The goal is a volume per atom of 17.101 Å³, within 0.020 Å³, for HfNCl (R-3m). The setting to adjust is the biaxial strain in the (0001) plane, and each run uses optB88-vdW in CP2K. Runs can only be set up at the following settings: 0, +0.5, +1 and +1.5 %.

The first run, at +1 %, gives 17.138 Å³. So far the result is too high, and it is known that stretching a crystal usually gives it more volume. The search therefore continues with +0.5 % and obtains 17.042 Å³. In the end, neither +0.5 % nor +1 % gives a result within the tolerance, although 17.101 Å³ lies between their results and the two settings are neighbours. The closer one is +1 %, at 17.138 Å³. A straight line through both results hits the target near +0.81 %.